Search over biaxial strain in the (001) plane for a target volume per atom in Hf2Ti3N5 (C2/m)

At which biaxial strain in the (001) plane does the volume per atom of Hf2Ti3N5 (C2/m) come to 10.431 Å³, within 0.020 Å³? We answer this with PBEsol runs in SIESTA 5.4.2. We can run the calculations only at -1, 0, +1 and +2 %.

We start at +2 % and get 10.589 Å³.

The current value is too high. Because stretching a crystal usually gives it more volume, the search continues with +1 % and gets 10.442 Å³.

Target reached: +1 % gives 10.442 Å³. Total: two runs.